Calculations with r2SCAN+D3(BJ) in the unnamed code, one candidate at a time, are to find which of 13 crystals of space group Cm has an effective electron mass of 0.446 mₑ within 0.020 mₑ. Structural relaxation had been carried out separately, with r2SCAN. The table below lists the minimum direct gap of every candidate, taken from earlier calculations.

\begin{tabular}{lr}
\hline
candidate & minimum direct gap (eV) \\
\hline
Ga3In4AsP6 & 1.206 \\
Al2Cd3SnO8 & 1.519 \\
AlIn6As7 & 0.373 \\
Ga2In4As3P3 & 0.634 \\
Mg2Zn3CdO6 & 1.619 \\
NbGa2SbO8 & 3.439 \\
YScO3 & 4.387 \\
YAl2InO6 & 3.452 \\
AlIn3AsP3 & 1.388 \\
NbIn2SbO8 & 2.791 \\
Al2GaInO6 & 3.215 \\
ScInO3 & 3.158 \\
AlGa3P2N2 & 0.833 \\
\hline
\end{tabular}

Earlier results for crystals of space group Cm show that those with a larger minimum direct gap mostly have a larger effective electron mass. The choice of candidate follows this rule. For Ga2In4As3P3, the first candidate, the effective electron mass comes out as 0.053 mₑ. This result is too low, so a crystal with a larger minimum direct gap is taken next: AlIn3AsP3, with a minimum direct gap of 1.388 eV. It gives 0.102 mₑ. The result is too low, which points to a larger minimum direct gap. The next candidate is therefore Al2Cd3SnO8, with a minimum direct gap of 1.519 eV, and it gives 0.269 mₑ. Since the result is too low, Mg2Zn3CdO6 is taken next, with its larger minimum direct gap of 1.619 eV. It gives 0.250 mₑ. Against expectation from the minimum direct gap, the result for Mg2Zn3CdO6 lies further from the target. Further candidates follow. Since the result is too low, ScInO3 is taken next, with its larger minimum direct gap of 3.158 eV. It gives 0.349 mₑ. The result is too low, which points to a larger minimum direct gap. The next candidate is therefore NbGa2SbO8, with a minimum direct gap of 3.439 eV, and it gives 0.447 mₑ. This crystal is therefore the one sought, found after six runs.